Selecting a crystal by Debye temperature among crystals that contain hafnium

Of 12 crystals that contain hafnium, one with a Debye temperature of 478 K, within 10 K, is sought. Each candidate is calculated in turn with SevenNet-l3i5 in SevenNet.

Known in advance, the mean atomic mass of every candidate:

```
candidate    structure  mean atomic mass (u)
HfGeSe4         I4_1/a                    95
Hf2Co4Si3Ge       Amm2                    75
Hf3Co3Si2Ge        P-6                    93
Sr3HfTi2O9       P-3m1                    45
HfMnO3             R-3                    56
HfPdSi2           Pmma                    85
Ba2ZrHfO6       P4/mmm                    64
HfNbO4          I4_1md                    56
HfTiN2          P4/mmm                    64
Ba2SrHf3O9       P-3m1                    69
Hf3Al2W3C4        P3m1                    99
Hf3Mo2N5          Immm                    80
```

The choice is guided by earlier results for crystals that contain hafnium, in which those with a higher mean atomic mass mostly have a lower Debye temperature.

Run 1, Hf3Al2W3C4: 269 K. Too low. Next candidate, lower in mean atomic mass: Ba2SrHf3O9 (69 u), with 474 K. This meets the target of 478 K, so the search ends with this crystal.